Determination of the thickness of a film with (100) faces at which KMnP (P4/nmm) attains a specified net spin moment per atom

The aim is to find the thickness of a film with (100) faces at which KMnP (P4/nmm) has a net spin moment per atom of 0.852 μB, to within 0.020 μB. Calculations were performed with PBE using VASP. The search is restricted to the computed settings, namely 3.8, 5.7, 7.6 and 9.5 Å.

The search begins at 7.6 Å, where the result is 0.789 μB. As the result falls short of the target and its dependence is not yet known, a further run is made at 3.8 Å. It gives 1.077 μB. As 3.8 Å and 7.6 Å give values on either side of the target, the next run is at 5.7 Å, with a result of 0.847 μB. As the result falls within the tolerance, the search is complete.